**Which of the crystals that contain potassium has the wanted volume per atom**

The aim is to find, among 15 crystals that contain potassium, one with a volume per atom of 16.128 Å³, within a tolerance of 0.800 Å³. The calculations use WC in SIESTA 5.4.2 and are done one candidate at a time.

Each candidate's mean atomic mass is known in advance and appears in the table below.

| candidate | structure | mean atomic mass (u) |
|---|---|---|
| KLaO2 | R-3m | 53 |
| K2BrCl | R-3m | 48 |
| KSrTi2O6 | P4/mmm | 32 |
| K3TaO8 | I-42m | 36 |
| KMg2Zn2AsO3 | Amm2 | 38 |
| KBiO2 | R-3m | 70 |
| KPb3 | R-3m | 165 |
| KNa3O2 | Pn-3m | 23 |
| K4CdAs2 | R-3m | 60 |
| KNa3Cl4 | Pm-3m | 31 |
| K2MgZnF6 | Fm-3m | 28 |
| KInS2 | I4/mcm | 55 |
| KCl | rock salt | 37 |
| K3GaCl6 | Fm-3m | 40 |
| KNbO3 | P4mm | 36 |

The choice is guided by what earlier results show for crystals that contain potassium: where the mean atomic mass is higher, the volume per atom is mostly larger as well.

The search begins with K3GaCl6, and the result is 28.616 Å³.

Since the result exceeds the target, the next choice is KNa3O2, whose mean atomic mass of 23 u is lower. It yields 16.416 Å³.

This is the crystal we were looking for, and the search ends here.